The pressure at which the volume per atom of Al5BP3N3 (Cm) comes to 11.928 Å³, within 0.090 Å³, is sought. Calculations were performed with PBEsol in Quantum ESPRESSO. No settings other than 0, 3, 6 and 12 GPa were considered in the calculations.

First, a run at 0 GPa is performed, giving 13.822 Å³. The next run used 6 GPa, which gave 13.180 Å³. This setting was chosen on the side indicated by physics, since pressure lowers the volume per atom and the preceding value was too high. The last step did not go far enough, although in the right direction. The next run is made at 12 GPa, yielding 11.954 Å³. The target 11.928 Å³ is thereby reached within the tolerance, and no further runs were made.